Density of Ti3AlC2 (P6_3/mmc) as a function of strain along [0001] under uniaxial stress

The aim is to find the strain along [0001] under uniaxial stress at which the density of Ti3AlC2 (P6_3/mmc) reaches 4.29 g/cm³, within 0.01 g/cm³. This is determined from WC calculations in SIESTA. The available settings are limited to -1.5, 0, +1.5 and +3 %.

At +1.5 %, the first calculation gives 4.24 g/cm³. The next run uses -1.5 % and gives 4.33 g/cm³. It was chosen because the value so far is too low and stretching a crystal usually lowers its density.

From a straight line through the two latest points, the target lies at about -0.2 %. At 0 %, the nearest setting, the result is 4.29 g/cm³. This run is within the tolerance. No further settings are tried.